Search over biaxial strain in the (100) plane for Ta2VC3 (Immm): the volume per atom should come to 10.683 Å³ within 0.030 Å³. Calculations: PBEsol, VASP 6.6.1. Runs are limited to -2.4, -1.2, 0, +1.2 and +2.4 %.

Run 1 at 0 % yields 10.336 Å³.

The last result is too low, and stretching a crystal usually gives it more volume. The next run therefore uses +1.2 % and gives 10.511 Å³.

From a linear estimate, the target lies at about +2.4 %. Running the nearest setting, +2.4 %: 10.691 Å³.

This meets the target within the tolerance, and no further runs are needed.